**Crystals with the spinel structure selected by their minimum direct gap**

Among 10 crystals with the spinel structure, we search for one whose minimum direct gap equals 0.613 eV to within 0.060 eV. Each candidate is calculated in turn with LDA in GPAW 26.7.0. The geometries were taken from an earlier relaxation with PBEsol. We start from the mean atomic mass of the candidates, which is known and listed here.

| candidate | mean atomic mass (u) |
|---|---|
| ZnAl2S4 | 35.4 |
| CaY2Se4 | 76.3 |
| In2HgS4 | 79.8 |
| ZnCo2S4 | 44.5 |
| MgIr2O4 | 67.5 |
| Al2HgS4 | 54.7 |
| Y2CdSe4 | 86.6 |
| Y2MgSe4 | 74.0 |
| MgRh2O4 | 42.0 |
| MgSc2S4 | 34.6 |

For crystals with the spinel structure, earlier results indicate that the minimum direct gap is mostly smaller where the mean atomic mass is higher. This relation helps in choosing which candidate to try.

1. A first calculation on Al2HgS4 yields 1.340 eV.
2. Being above the target, this result leads us to CaY2Se4, which has a higher mean atomic mass of 76.3 u. The calculation returns 1.969 eV.
3. Contrary to the expected tendency, CaY2Se4 lies further from the target. The mean atomic mass alone does not decide the outcome, and we continue. As the value is too high, the next candidate should have a higher mean atomic mass. For Y2CdSe4, with 86.6 u, the calculation gives 0.355 eV.
4. From a linear estimate based on the last two results, the target should lie at a mean atomic mass near 85.0 u. The nearest remaining candidate, In2HgS4 at 79.8 u, gives 0.612 eV.

That crystal meets the target within the tolerance, so the search concludes here, having taken four runs.